Search over the biaxial strain in the (10-10) plane for NbSi2 (P6_222), target mean nearest-neighbour distance 2.541 Å, tolerance 0.005 Å. Method PBEsol, program VASP. Settings that can be run are limited to -1.5, 0, +1.5 and +3 %.

First run at 0 %: 2.571 Å. The value is too high. Stretching a crystal usually moves its atoms apart, so the search moves to -1.5 %, which gives 2.538 Å. The target was 2.541 Å, and this result is within tolerance. Done.